The goal is a Young's modulus of 93.95 GPa, to within 9.00 GPa, among 14 crystals that contain indium. Candidates are calculated one after another with PET-MAD-S 1.6 in UPET 0.3.1. For every candidate, the formation energy is already available from previous calculations and is listed below.

| candidate | structure | formation energy (eV/atom) |
|---|---|---|
| ScGa4In3N8 | P1 | -0.56 |
| Al2In2BiAs3 | Pm | -0.33 |
| InBSbP | Pmm2 | 0.13 |
| InAuSn2 | P-3m1 | -0.05 |
| AlInAsP | Pmm2 | -0.51 |
| AlGaInN3 | I4mm | -0.42 |
| In3Au8Pd4Bi | I4/mmm | -0.23 |
| AlIn5As2P4 | Cm | -0.41 |
| In8SbAs6P | Cm | -0.35 |
| Ga2InSb2P | I-4m2 | -0.23 |
| ScAlIn2N4 | Cm | -0.88 |
| LuAlIn2 | P4/mmm | -0.39 |
| Al3GaInSb5 | R3m | -0.24 |
| Sc2InN3 | P4/mmm | -1.44 |

Earlier results for crystals that contain indium show that those with a higher formation energy mostly have a lower Young's modulus. This guides the choice of candidates.

Starting with InBSbP, the Young's modulus comes out at 43.09 GPa. Since that is too low, InAuSn2, with a lower formation energy of -0.05 eV/atom, is next. Result: 38.14 GPa. InAuSn2 gives a result further from the target than its formation energy would suggest. The formation energy is not all that counts, and the search goes on. Since that is too low, Al2In2BiAs3, with a lower formation energy of -0.33 eV/atom, is next. Result: 70.51 GPa. A straight line through the last two results puts the target at a formation energy of about -0.53 eV/atom. Nearest among the rest is AlInAsP (-0.51 eV/atom), which gives 88.23 GPa. This crystal matches the target value 93.95 GPa, so the search stops after four runs.